The task: find one of 9 crystals of space group P2_1/m whose bulk modulus is 33.1 GPa, within 6.0 GPa. We calculate candidates one by one with PET-OMat-S+D3(BJ) in UPET.

Earlier calculations give the mean nearest-neighbour distance of each candidate. The table lists them.

| candidate | mean nearest-neighbour distance (Å) |
|---|---|
| CdSCl | 2.5144 |
| Ge2SiN4 | 1.7794 |
| W2TeSe3 | 2.5674 |
| HfS3 | 2.3275 |
| TiS3 | 2.2466 |
| InBiSe3 | 2.7741 |
| Si2GeN4 | 1.7480 |
| GaIn3Se4 | 2.5904 |
| ZrS3 | 2.3369 |

The choice follows a trend from earlier results for crystals of space group P2_1/m: a larger mean nearest-neighbour distance mostly comes with a lower bulk modulus. First we calculate ZrS3. We get 42.6 GPa. This is too high. So we pick a crystal with a larger mean nearest-neighbour distance: CdSCl, with 2.5144 Å. It gives 51.2 GPa. CdSCl breaks the rule of thumb. Its result moves away from the target. The mean nearest-neighbour distance alone does not decide. We continue. We need a lower value, so we move to a larger mean nearest-neighbour distance. GaIn3Se4 has 2.5904 Å and gives 29.1 GPa. Target met: GaIn3Se4 yields 29.1 GPa. This takes three runs.